Choosing among films that contain hydrogen by ionisation energy

The task is to find, among 9 films that contain hydrogen, a crystal whose ionisation energy is 3.80 eV. A deviation of 0.07 eV is allowed. The calculations use PBEsol in GPAW, one crystal after another. We already know the band gap of every candidate from earlier calculations. The values are as follows.

| candidate | crystal structure | film | band gap (eV) |
|---|---|---|---|
| BaH2(001) | Pnma | 11.6 Å | 2.401 |
| Ba2PtH6(110) | Cmce | 8.2 Å | 1.958 |
| CsHClF(010) | Ima2 | 10.3 Å | 4.995 |
| Sr2PH(11-20) | P3m1 | 4.4 Å | 1.448 |
| Li2HCl(11-20) | R-3m | 15.0 Å | 3.659 |
| Ge4H(111) | – | 13 Å, H-capped, H at the surface | 0.337 |
| SrCaH4(010) | Pmc2_1 | 6.9 Å | 2.790 |
| Sr2Ca2H7F(010) | – | 14 Å, F at the surface | 2.740 |
| KHS(100) | P2_1/m | 8.4 Å | 2.997 |

For films that contain hydrogen, earlier results link the two properties: a larger band gap mostly comes with a higher ionisation energy. This tells us which candidate to try.

First we calculate SrCaH4(010). This gives 4.00 eV. The value exceeds the target. Next is BaH2(001), with a smaller band gap, namely 2.401 eV. The calculation gives 3.65 eV. Fit a straight line to the last two results. The target then lies at a band gap of roughly 2.568 eV. So we take Sr2Ca2H7F(010), whose band gap is 2.740 eV. It gives 3.80 eV. So this is the crystal we wanted. The search took three runs.